One at a time, 9 crystals that contain carbon are calculated with MACE-MPA-0 in MACE 0.3.16 until one gives a shear modulus of 29 GPa within 5 GPa.

Earlier calculations give the formation energy of each candidate, as listed below.

| candidate | structure | formation energy (eV/atom) |
|---|---|---|
| ZnNi3C | Pm-3m | -0.076 |
| Nb6AlSiC4 | P-6m2 | -0.571 |
| TiMo3CN3 | P3m1 | -0.508 |
| SiGe4C5 | Cm | 0.520 |
| ZrTaC2 | P4/mmm | -0.782 |
| NbVSiC | R3m | -0.466 |
| VWC2 | P-4m2 | 0.152 |
| TaNb3C2N2 | Pmm2 | -0.780 |
| Mg2Sc6C | Fm-3m | -0.193 |

For crystals that contain carbon, earlier results show that a higher formation energy mostly goes with a lower shear modulus. This trend guides the choice of the next candidate.

First in line is TiMo3CN3, with a shear modulus of 149 GPa. Next is VWC2, whose formation energy of 0.152 eV/atom is higher. Its result is 28 GPa. This crystal is the one sought, and the search ends after two runs.